# Tuning the in-plane stress of Cs2BrCl (P4/mmm) by biaxial strain in the (001) plane

The question here concerns Cs2BrCl (P4/mmm): for what biaxial strain in the (001) plane is its in-plane stress equal to 1.004 GPa, within 0.100 GPa? I address it with PBEsol, as implemented in CP2K. Calculations are available only at the following settings: -3, -1.5, +1.5 and +3 %.

At +1.5 %, the starting point, the result is 0.549 GPa. It is known that more stretching needs more tensile stress. With the current value too low, this points me towards +3 %, where the result is 1.046 GPa. The result falls within the tolerance, and two runs were enough to reach it.